# Determination of the biaxial strain in the (110) plane at which Sr2TiO4 (I4/mmm) attains a specified strain normal to the plane

At what biaxial strain in the (110) plane does the strain normal to the plane of Sr2TiO4 (I4/mmm) reach 0.7 %, within 0.1 %? Calculations with PBE in VASP 6.6.1 are used to answer this. Results can be obtained at -2, -1, +1 and +2 % and at no other setting.

The initial run is made at -2 % and gives 1.4 %. The value so far is too high. Since a crystal that is stretched in a plane usually gets thinner across it, the next setting is -1 %, which gives 0.7 %. This falls within the tolerance of the target, so the search ends.